To find the biaxial strain in the (001) plane that brings the band gap of ZrTiZn2O6 (C2/m) to 2.261 eV (within 0.004 eV), I ran a series of PBE calculations in VASP 6.6.1. My runs are limited to -2, -1, 0, +1 and +2 %, with nothing in between.

First I tried +2 %. That gives 2.293 eV.

With the first run placed at one end of the range of settings and its result too high, all remaining candidates lie on a single side. Among them, 0 % comes next, and it gives 2.261 eV.

Since this is within the tolerance, I ended the search here.